This search fixes the pressure for which Ba2LaRuO6 (P-1) reaches a maximum atomic spin moment of 1.848 μB, give or take 0.005 μB. Calculations: vdW-DF-cx, SIESTA. Before these calculations, another method, HSE06, relaxes the crystal structures. We can run the calculations only at 0, 4, 8 and 16 GPa.

The run at 0 GPa gives 1.863 μB. The value from the first run, at an end of the range, is too high. The search therefore continues on the remaining side with 8 GPa, and the result is 1.825 μB.

We fit a straight line to the last two runs, which hits the target near 3.2 GPa. The run at 4 GPa, closest to that, gives 1.847 μB. That lies close enough to 1.848 μB, and the search ends after three runs.